We are looking among 12 crystals that contain magnesium for one with an effective hole mass of 1.442 mₑ, to within 0.080 mₑ. Each candidate is calculated separately with PBE in SIESTA 5.4.2.

The following table collects the band gap of the candidates from earlier calculations.

```
candidate	band gap (eV)
MgTiCdSnO6 (R3)	2.300
MgHgS2 (P-4m2)	1.301
Mg4TeSeS2 (Imma)	0.771
MgZn3SeS3 (Pm)	2.034
La2MgO4 (I4/mmm)	2.545
MgZnSnO4 (Pmc2_1)	1.487
MgZn2CdTe4 (Pm)	1.280
Mg6Te5Se (P-3m1)	0.423
Mg4ZnTe3S2 (R3m)	1.374
MgSc4ZnO8 (F-43m)	3.566
MgCdGe2O4 (Pm)	1.026
LaMg2SbO6 (R-3)	2.842
```

A useful guide for crystals that contain magnesium: in earlier results, a larger band gap mostly came with a larger effective hole mass. We choose candidates with this in mind. First up is MgZnSnO4, with a result of 2.260 mₑ. Too high. The next candidate is Mg6Te5Se, with a smaller band gap of 0.423 eV, and it gives 0.333 mₑ. The linear estimate says a band gap of about 1.035 eV. We pick MgCdGe2O4, whose band gap of 1.026 eV is the closest available, and obtain 1.490 mₑ. The result lies within the tolerance, so this crystal is the one we wanted.